Calculations with LDA, carried out in CP2K, are used to find the shear strain between [010] and [100] at which MoSnSe4 (P2_1/m) has a mean nearest-neighbour distance of 2.5833 Å, to within 0.0005 Å. At settings other than 0, +1.5, +3 and +4.5 %, no runs could be done.

At 0 %, the first calculation yields 2.5899 Å. Since the search began at an end of the range and the result there is too high, only one side of the range is left to examine. The calculation at +1.5 % gives 2.5865 Å. A straight line through the last two runs reaches the target at about +2.9 %. The nearest available setting is +3 %, which gives 2.5833 Å. This lies within the tolerance, and the search ends after three runs.